The task is to find, among 11 crystals of space group P-3m1, one with a Debye temperature of 423.54 K, within 10.00 K. Candidates are calculated one after another with PET-MAD-S 1.6 in UPET. From earlier calculations we already know the mean nearest-neighbour distance of every candidate, as the following table shows.

```
candidate,mean nearest-neighbour distance (Å)
NbAl5,2.8068
Rb2LiAu3,3.0493
SrHfBr2,2.9615
Ti3V3Al2C4,2.1703
CsTlBr2,3.4439
AlIn2Sb3,2.9449
Pb3Se2S,3.0427
SiGe,2.3950
InCu2Au,2.6728
Ba2Ag2BiSb,3.1122
SrHfCl2,2.8197
```

For crystals of space group P-3m1, earlier results suggest that the Debye temperature is mostly lower where the mean nearest-neighbour distance is larger. We use this as a guide. The search begins with Pb3Se2S, for which the Debye temperature is 189.41 K. Because the last result is too low, the next choice is InCu2Au, a crystal with a smaller mean nearest-neighbour distance (2.6728 Å). It gives 197.49 K. Since the result is below the target, the next candidate should have a smaller mean nearest-neighbour distance. We choose Ti3V3Al2C4 (2.1703 Å), which gives 758.43 K. We next take SiGe, whose mean nearest-neighbour distance of 2.3950 Å is closest to the linear estimate of 2.4703 Å from the last two results. It gives 425.01 K. That is within the tolerance, so the search ends with this crystal.